# Share of S replaced by Te needed to reach a target lattice parameter a in PtS (P4_2/mmc)

At which share of S replaced by Te does the lattice parameter a of PtS (P4_2/mmc) reach 3.791 Å, within 0.020 Å? This is answered here by calculations with PBEsol in VASP. The runs were limited to 0, 25, 50, 75 and 100 %, and any answer has to be chosen from among these settings.

The first run, at 0 %, gives 3.474 Å. Run one used an extreme setting and fell short of the target. With only one direction left to try, 50 % came next and gave 3.656 Å. Going on in the same direction, the next calculation is at 75 %. It gives 3.792 Å. Since this lies within the tolerance, the search is finished.

For reference, the runs described in this section are listed below in the order they were performed.

```
share replaced (%)  a (Å)
0                   3.474
50                  3.656
75                  3.792
```